Tuning the volume per atom of Sr2ZrRuO6 (C2/m) by strain along [100] under uniaxial stress

To find the strain along [100] under uniaxial stress at which Sr2ZrRuO6 (C2/m) had a volume per atom of 12.738 Å³, within 0.007 Å³, a series of PBEsol calculations was run in Quantum ESPRESSO. Runs could be performed only at -1.5, -0.75, 0, +0.75 and +1.5 %.

The first run, at 0 %, gave 12.794 Å³.

The value so far was too high. Since stretching a crystal usually gives it more volume, the next run used -0.75 %, which gave 12.758 Å³.

A straight line through the last two runs reached the target at about -1.17 %. The nearest available setting was -1.5 %, which gave 12.722 Å³.

The target of 12.738 Å³ lay between the results for -1.5 % and -0.75 %, which were neighbouring settings, but neither result was within the tolerance. The closer of the two was -1.5 %, with 12.722 Å³. A straight line between the two results reached the target at about -1.17 %.